Volume per atom across crystals of three elements: search for a target value

Candidates come from a set of 12 crystals of three elements, and PBE calculations in Quantum ESPRESSO give the volume per atom of each in turn until one reaches 14.09 Å³, within 0.20 Å³. We already know the mean atomic mass of each candidate. The values follow.

```
candidate,structure,mean atomic mass (u)
ScZr3Si4,Imm2,54
MnSeO4,Cmcm,33
ZrCdCu2,Heusler,83
Nb2W3Mo,P3m1,139
Sc6InN7,C2/m,34
W3MoO12,R-3,52
Zr4C3N,R-3m,52
MnAl2Cu,P4/mmm,43
SiPbC2,R3m,65
In5As2P3,I-4m2,82
LaYN2,P4/mmm,64
TiNb5N6,P-3m1,50
```

For crystals of three elements, earlier results indicate that the mean atomic mass and the volume per atom mostly rise together. The search therefore picks candidates by their mean atomic mass. The search begins with TiNb5N6. Its volume per atom comes out at 10.59 Å³. Since the value is too low, the next choice is SiPbC2, with a higher mean atomic mass of 65 u. The calculation returns 14.33 Å³. A straight line through the last two results puts the target at a mean atomic mass of about 64 u. Of the remaining candidates, LaYN2 comes nearest (64 u) and gives 16.81 Å³. The value for LaYN2 departs from the target instead of approaching it, so the mean atomic mass alone does not guide the search reliably. Further candidates follow. To bring the result down toward the target, we choose a lower mean atomic mass: W3MoO12 with 52 u, giving 14.04 Å³. This meets the target of 14.09 Å³, and the search stops after four runs.